Among 11 crystals of two elements, I searched for one whose density equals 2.7 g/cm³ to within 0.5 g/cm³, using PBE+D3(BJ) calculations in VASP 6.6.1, one candidate at a time.

The table below gives the known mean atomic mass for every candidate.

```
candidate,mean atomic mass (u)
InSe (P-3m1),96.90
AlP8 (Pmm2),30.53
PbO (P4/nmm),111.60
Sn3Se (Cu3Au type),108.78
HfSi2 (Cmcm),78.22
GaN (wurtzite),41.87
AgAu3 (Cu3Au type),174.69
LaRu2 (cubic Laves),113.68
TaN (wurtzite),97.48
CsRe3 (Fm-3m),172.88
TaN (P6/mmm),97.48
```

Among crystals of two elements, a higher mean atomic mass has mostly gone with a higher density in earlier results, and I chose candidates accordingly. The first candidate is Sn3Se, whose density comes out as 7.0 g/cm³. To bring the result down, I turned to HfSi2, which has a lower mean atomic mass of 78.22 u. Its result is 8.2 g/cm³. This does not follow the rule of thumb: HfSi2 lies further from the target. The mean atomic mass alone therefore does not decide the result, and I continued. Since the result exceeds the target, the next candidate has a lower mean atomic mass. I took AlP8 (30.53 u) and obtained 2.9 g/cm³. With this result, the crystal meets the target value 2.7 g/cm³, and no further candidates were needed.